The band gap of LaAlO3 (cubic perovskite) is to reach 3.15 eV, within 0.02 eV, by choice of the biaxial strain in the (001) plane. Runs use PW91 in FLEUR MaX-R8.1. All calculations used structures relaxed earlier with PBEsol. No settings other than 0, +0.8, +1.6 and +2.4 % are available for runs.

The first run, at +1.6 %, gives 3.28 eV.

This is too high, and one run does not show which way to go. A second run at +2.4 % gives 3.14 eV.

This meets the target within the tolerance. The search ends after two runs.

Interpolation between the runs puts exactly 3.15 eV at about +2.343 %.